Setting the biaxial strain in the (001) plane to obtain a given band gap for La4Y2O9 (C2/m)

We ask at which biaxial strain in the (001) plane the band gap of La4Y2O9 (C2/m) reaches 4.115 eV within 0.006 eV, and answer this with r2SCAN calculations in VASP. We compute this quantity only at -2.25, -1.5, -0.75 and 0 %.

At 0 %, the calculation yields 4.231 eV.
Because the first run sits at an extreme setting and its value exceeds the target, every remaining candidate lies on one side. The next run uses -1.5 % and yields 4.160 eV.
Drawing a straight line through the two latest results places the target at about -2.45 %. At the nearest setting, -2.25 %, we find 4.113 eV.
This run satisfies the tolerance and completes the search.

For reference, the table below gives each run in chronological order.

| strain (%) | band gap (eV) |
|---|---|
| 0 | 4.231 |
| -1.5 | 4.160 |
| -2.25 | 4.113 |